Which of these 13 crystals that contain tungsten has a formation energy of -0.3618 eV/atom, within 0.0800 eV/atom? We calculate the formation energy one candidate at a time with PBEsol in VASP 6.6.1.

The table below collects the mean nearest-neighbour distance of each candidate, taken from earlier calculations.

| candidate | mean nearest-neighbour distance (Å) |
|---|---|
| WS2 (Pnma) | 2.345 |
| Pt2WMo (P4/mmm) | 2.708 |
| Al10WMo (P312) | 2.737 |
| CoW3Si8 (Immm) | 2.537 |
| Ta2Nb2WMoC3N3 (Cm) | 2.172 |
| TaW2Mo2C5 (P3m1) | 2.186 |
| VWSi (half-Heusler) | 2.532 |
| GaW3N (Pm-3m) | 2.211 |
| ZnCdW2O8 (P2) | 1.895 |
| Rh7W (Fm-3m) | 2.686 |
| WMoO5 (Amm2) | 1.898 |
| WMoC (I-4m2) | 2.070 |
| LuWO4 (Cmmm) | 1.993 |

Previous calculations on crystals that contain tungsten show a pattern: where the mean nearest-neighbour distance is larger, the formation energy is mostly higher as well. This steers our choice. Starting with LuWO4, we get a formation energy of -2.6669 eV/atom. The result is below the target, so the next pick has a larger mean nearest-neighbour distance. That is Al10WMo, with 2.737 Å, and it gives -0.2008 eV/atom. From the last two points, a straight line suggests a mean nearest-neighbour distance of about 2.688 Å. We picked Rh7W, the closest remaining candidate at 2.686 Å, and got -0.1203 eV/atom. Contrary to the rule of thumb, Rh7W took us further from the target. Clearly the mean nearest-neighbour distance doesn't decide everything, and the search goes on. To bring the value down to the target, we chose a crystal with a smaller mean nearest-neighbour distance, namely CoW3Si8 at 2.537 Å. The result is -0.3457 eV/atom. With that, we have found the crystal we wanted, and no further candidates need checking.